The question here is at which thickness of a hydrogen-capped film with (110) faces the band gap of SiGe (zinc blende) reaches 0.98 eV, within 0.03 eV. Calculations with WC in SIESTA 5.4.2 answer it. Since the calculations can only be done at 6, 7.9, 9.9 and 11.9 Å, the question really comes down to which of these settings gets closest.

I started at 9.9 Å, which gives 1.09 eV.

The value is too high, but a single run cannot show which way the setting should change. A second run at 11.9 Å gives 0.99 eV. This is close enough to the target of 0.98 eV, and the search ends after two runs.